The task: find, among 11 crystals that contain hydrogen, one with a band gap of 5.234 eV, to within 0.200 eV. Each candidate is calculated separately with r2SCAN in GPAW. Geometry: relaxed with PBEsol before the calculations shown here. Known in advance: the mean atomic mass of each candidate. Here it is:

```
candidate	structure	mean atomic mass (u)
K2MgH4	I4/mmm	15.2
NaLiH4N2	Fdd2	7.7
LiH2BrO	Cmcm	21.0
BiHF2	P4/mmm	62.0
Cd2H2BrClO2	P3m1	46.8
RbH	rock salt	43.2
LiH2ClO	Cmcm	12.1
GePbH8	Amm2	28.8
LuH2	fluorite	59.0
Cs2HF	P4/mmm	71.5
MgAgHBr2	Pmmm	58.6
```

We use a trend from earlier results. In crystals that contain hydrogen, the band gap is mostly smaller when the mean atomic mass is higher. The search begins with RbH, which gives 3.303 eV. The result is below the target. Next: a crystal with a lower mean atomic mass, namely LiH2BrO (21.0 u). Result: 5.326 eV. This is the crystal we wanted. It took two runs.